This search goes through 12 crystals that contain gallium looking for a formation energy of -0.34 eV/atom within 0.02 eV/atom. The formation energy of each candidate comes from a separate LDA calculation in CP2K 2026.2. Each candidate's volume per atom is known from previous calculations and is listed below.

| candidate | structure | volume per atom (Å³) |
|---|---|---|
| Sc3AlGa4As8 | Pm | 24.2 |
| Al2GaCu3O6 | C2/m | 10.0 |
| Ga6Se7 | P2_1/m | 20.7 |
| Ga4AsN3 | Cm | 13.6 |
| Al2GaAg3Se6 | C2 | 23.6 |
| GaBPN | P3m1 | 12.9 |
| GaSbSe3 | Pnma | 25.9 |
| Ga2GeTe4 | I-4m2 | 26.3 |
| GaGe2SbTe5 | P3m1 | 27.0 |
| Ga4Te3S | Cm | 27.1 |
| GaInSbAs | Cm | 27.8 |
| Ga3AsP2 | P3m1 | 20.5 |

Earlier results for crystals that contain gallium show that those with a larger volume per atom mostly have a higher formation energy. This guides which candidate to try next. The first candidate is Al2GaCu3O6, and its formation energy comes out at -2.07 eV/atom. Too low, so we pick a candidate with a larger volume per atom. GaInSbAs has 27.8 Å³ and gives -0.16 eV/atom. Drawing a straight line through the two latest results, we expect the target near a volume per atom of 26.1 Å³. The closest remaining candidate is Ga2GeTe4 (26.3 Å³), which gives -0.06 eV/atom. The result for Ga2GeTe4 moved away from the target, against the rule of thumb, so volume per atom is clearly not the only thing that matters. We need to come down, so we try Al2GaAg3Se6, whose volume per atom of 23.6 Å³ is smaller. The calculation gives -0.49 eV/atom. From the last two results, a linear estimate gives a volume per atom of about 24.5 Å³. Sc3AlGa4As8, at 24.2 Å³, is the closest remaining candidate, and the calculation gives -0.48 eV/atom. That is too low, so we move to a crystal with a larger volume per atom: GaSbSe3, at 25.9 Å³. It gives -0.34 eV/atom. The result lies within the tolerance, which makes this crystal the answer.